Calculations with PBEsol in the unnamed code are used to track down the biaxial strain in the (001) plane at which the mean nearest-neighbour distance of AlGa7P8 (P-4m2) comes to 2.345 Å, allowing a margin of 0.002 Å. Runs are available at -2.4, -1.2, 0, +1.2 and +2.4 % and at no other settings.

At -2.4 %, the opening run comes out at 2.336 Å. So far the result is too low. Physics offers a guide here: stretching a crystal usually moves its atoms apart. Following that hint, the next run uses 0 % and yields 2.356 Å. On a linear estimate, the target lies at about -1.3 %. The nearest setting that can be used is -1.2 %, and it gives 2.346 Å. This result is close enough to the target of 2.345 Å, and the search stops.